# ScAg (CsCl type): finding the thickness of a film with (110) faces that gives the wanted density of states near the Fermi level

For ScAg (CsCl type), which thickness of a film with (110) faces gives a density of states near the Fermi level of 1.24 states/eV per atom? A result within 0.01 states/eV per atom counts. We find out with revPBE in FLEUR. We did not relax the structures with the same method. That step was done with PBEsol. Pick from 4.8, 7.2, 9.6 and 12 Å. Those are the only settings we can run.

The first try is at 12 Å, and it gives 0.98 states/eV per atom. Since the first setting was at the end of the list and gave a value that is too low, the remaining settings all lie on one side. We take 7.2 Å. The result is 1.19 states/eV per atom. The value moved toward the target, but not all the way. The next setting is 4.8 Å, further on. There we get 1.23 states/eV per atom. The search ends here, after three runs, since this result meets the target within the tolerance.